At which biaxial strain in the (0001) plane does the density of LaLuRu6Si4 (P6/mmm) reach 8.936 g/cm³, within 0.020 g/cm³? This question is answered by calculations with PBEsol in GPAW. Calculations can be carried out only at the following settings: -3, -2, -1 and 0 %.

The first run, at -1 %, gives 9.054 g/cm³. Because the current value is too high and stretching a crystal usually lowers its density, the setting is moved accordingly. The run at 0 % gives 8.945 g/cm³. With 8.945 g/cm³ at 0 %, the target is met.